The aim is to find the thickness of a film with (10-10) faces at which InN (wurtzite) has an electron affinity of 4.855 eV, to within 0.020 eV. Runs are made with r2SCAN+D3(BJ)-ATM in the unnamed code. Possible runs are restricted to the settings 6.1, 9.2, 12.3 and 15.3 Å.

A first calculation at 6.1 Å gives 4.494 eV.

First run: extreme setting, value too low. Only the settings on one side remain, so 12.3 Å comes next. Result: 4.867 eV.

Since this lies within the tolerance, the setting is accepted and the search ends.